# Which of the crystals that contain indium meets a target volume per atom

Among 11 crystals that contain indium, which one reaches a volume per atom of 23.171 Å³, within 0.400 Å³? Calculations with RPBE in Quantum ESPRESSO 7.5 go through them one at a time.

The mean atomic mass of each candidate is already known and is listed below.

```
candidate     structure  mean atomic mass (u)
AlGaInN3           P3m1                    42
AlIn3N4            P3m1                    53
Al2Ga3InN6         P31m                    38
AlInB2N4           P3m1                    27
InAlN2             P3m1                    42
InN         zinc blende                    64
Al3InN4            P3m1                    31
InP         zinc blende                    73
In4PN3            P-43m                    67
YAl2InN4          P-42m                    39
GaInN2             P3m1                    53
```

Among crystals that contain indium, a higher mean atomic mass has mostly gone with a larger volume per atom in earlier results. That is used here to pick candidates.

The search opens with GaInN2, and the result is 14.137 Å³. That is too low, so a crystal with a higher mean atomic mass is next: InP, whose mean atomic mass is 73 u. It gives 27.094 Å³. Joining the last two results with a straight line suggests a mean atomic mass near 67 u. Among those left, In4PN3 is nearest with 67 u. It comes out at 18.646 Å³. Result: no crystal found. The expected mean atomic mass is somewhere between 67 u and 73 u, going by the data so far and the rule used to pick candidates. No untried candidate lies in that interval. For reference, the closest value came from InP: 27.094 Å³.